For GaSe (P-6m2), the number of layers that gives an ionisation energy of 5.69 eV, within 0.04 eV, is sought with HSE06@PBE calculations in GPAW. The geometries come from an earlier relaxation with PBE+D3(BJ). Only the settings 1, 2, 3 and 4 layers are available for runs.

The search starts at 1 layer and gets 6.30 eV.
The first run used the extreme setting and gave a value that is too high, so only settings on one side remain. The next is 2 layers, which gives 5.83 eV.
Not far enough yet. Continuing to 3 layers gives 5.67 eV.
This is within tolerance of the target, 5.69 eV, and the search ends after three runs.